The aim is to find the pressure at which the band gap of LaScO3 (P3m1) comes to 3.59 eV, within 0.01 eV. Calculations with optB86b-vdW in VASP 6.6.1 are used for this. Structural relaxation had been carried out earlier with r2SCAN, not with the method of these calculations. Runs may be made at 0, 4, 8 and 16 GPa. No other settings are possible.

The first run, at 0 GPa, gives 3.51 eV. The first value, obtained at the extreme setting, falls short of the target. Only one side is left open, and the next run, with 4 GPa, gives 3.59 eV. This is within the tolerance, and the search ends here.